The question is which of 13 crystals of space group R3m reaches a maximum zone-centre phonon frequency without LO shift of 469.19 cm⁻¹, within 10.00 cm⁻¹. We answer it by calculating one candidate after the other with PET-OMat-S in UPET 0.3.1. The mean nearest-neighbour distance of each candidate is known from earlier calculations and is listed below.

```
candidate     mean nearest-neighbour distance (Å)
Ga2In3As3P2                                 2.530
Al3Ga2AsP4                                  2.391
Zn5Cd2Te6S                                  2.647
Mg5Zn3Se7S                                  2.517
Al5In2Sb2As5                                2.525
Al7As5P2                                    2.438
CrCuS2                                      2.291
Mg5Se4S                                     2.554
InBSbP                                      2.201
CdSnTeSe                                    2.953
Nb2W2Mo3                                    2.717
Co3Si2SeS                                   2.234
MgZn3Cd3Se7                                 2.546
```

We let earlier results for crystals of space group R3m guide the choice. In those, a larger mean nearest-neighbour distance mostly came with a lower maximum zone-centre phonon frequency without LO shift. Our first candidate, InBSbP, has a maximum zone-centre phonon frequency without LO shift of 663.27 cm⁻¹. The value lies above the target. Moving to a larger mean nearest-neighbour distance, we calculate Mg5Zn3Se7S, whose mean nearest-neighbour distance is 2.517 Å, and get 361.73 cm⁻¹. A linear estimate from the last two results points to a mean nearest-neighbour distance of about 2.404 Å. Of those left, Al3Ga2AsP4 is nearest at 2.391 Å. It gives 441.63 cm⁻¹. By a straight-line estimate, we want a mean nearest-neighbour distance of about 2.348 Å. The remaining candidate closest to this is CrCuS2, at 2.291 Å, and it gives 395.30 cm⁻¹. The value for CrCuS2 lies further from the target, which the rule of thumb did not predict. So the mean nearest-neighbour distance is not all that matters, and we go on. We fall short of the target, so the next candidate is Co3Si2SeS, with a smaller mean nearest-neighbour distance of 2.234 Å. Its result is 468.93 cm⁻¹. This is our crystal: Co3Si2SeS gives 468.93 cm⁻¹, which meets the target of 469.19 cm⁻¹. The search took five runs.